To identify the pressure giving a band gap of 2.42 eV (tolerance 0.01 eV) for Ca2TaBiO6 (I4/m), we performed PBEsol calculations in VASP at several settings. The crystal structures had previously been relaxed with PBE. Runs are available at 0, 2.5, 5 and 10 GPa and at no other settings.

The first run, at 0 GPa, gives 2.46 eV. Since the first run was made at an extreme setting and the value obtained was too high, the remaining settings all lie on one side. Of these, 5 GPa is the next, and it gives 2.37 eV.

A straight line through the last two runs reaches the target at about 2.2 GPa. The nearest available setting is 2.5 GPa, which gives 2.41 eV. With the target of 2.42 eV now matched within the tolerance, the search ends after three runs.

The following table gives every run mentioned above, in the sequence in which the runs were carried out.

```
pressure (GPa)	band gap (eV)
0	2.46
5	2.37
2.5	2.41
```